Sequential PBE calculations in SIESTA are used to identify, among 8 crystals of space group P4mm that contain molybdenum, a crystal with a density of states near the Fermi level of 0.67 states/eV per atom within 0.02 states/eV per atom. Previously calculated mean nearest-neighbour distances for all candidates are as follows.

| candidate | mean nearest-neighbour distance (Å) |
|---|---|
| PtRhMo2 | 2.714 |
| TaWMo2N2 | 2.175 |
| MoBiN3 | 2.005 |
| LaMoN3 | 2.031 |
| ReMoO6 | 1.848 |
| FeNiPtMo | 2.605 |
| Ta3Mo3N4 | 2.183 |
| NbCr2MoN2 | 2.051 |

For crystals of space group P4mm that contain molybdenum, a higher density of states near the Fermi level is mostly found together with a larger mean nearest-neighbour distance, according to earlier results. Candidates are chosen accordingly.

Initial candidate: MoBiN3, with 0.15 states/eV per atom.

The result is too low. Next is a crystal with a larger mean nearest-neighbour distance: PtRhMo2, with 2.714 Å. It gives 0.68 states/eV per atom.

The target of 0.67 states/eV per atom is met by PtRhMo2, with 0.68 states/eV per atom, after two runs in total.